We look for a crystal among 15 crystals that contain gallium whose shear modulus is 25.0 GPa, to within 2.0 GPa. Each candidate is calculated separately with SevenNet-0, using SevenNet.

Previous calculations provide the mean nearest-neighbour distance of all candidates, and we summarise them in the table that follows.

| candidate | structure | mean nearest-neighbour distance (Å) |
|---|---|---|
| Al2Ga3Sb4As | Cm | 2.62 |
| AlGa3SbAs3 | Pm | 2.51 |
| GaIn4As4P | Imm2 | 2.60 |
| Ga3InSb2P2 | Cm | 2.49 |
| Al3GaIn2N6 | P1 | 1.95 |
| ScAlGa2O6 | R-3 | 1.94 |
| HfZn3AlGa2 | C2/m | 2.80 |
| Cr2GaAuO4 | C2/m | 2.03 |
| Ga2CuAgTe2Se2 | C2 | 2.54 |
| Ga4SbAsP2 | P-42m | 2.44 |
| Al6Ga2SbP7 | Cm | 2.39 |
| Al5GaAs3P3 | P31m | 2.41 |
| Ti2GaCo3 | P6_3/mmc | 2.48 |
| Ga3In3As5P | P1 | 2.51 |
| GaIn3As2P2 | Fmm2 | 2.50 |

Previous results for crystals that contain gallium suggest a rule we can use here: a larger mean nearest-neighbour distance mostly comes with a lower shear modulus. We pick candidates accordingly.

1. We begin with AlGa3SbAs3. Result: 22.8 GPa.
2. The value falls short of the target. A candidate with a smaller mean nearest-neighbour distance is Ti2GaCo3 (2.48 Å), and its result is 41.6 GPa.
3. Too high. The next candidate should have a larger mean nearest-neighbour distance, so we take GaIn3As2P2, whose mean nearest-neighbour distance is 2.50 Å. Result: 23.1 GPa.

Hence this crystal is the one we set out to find, and the search ends.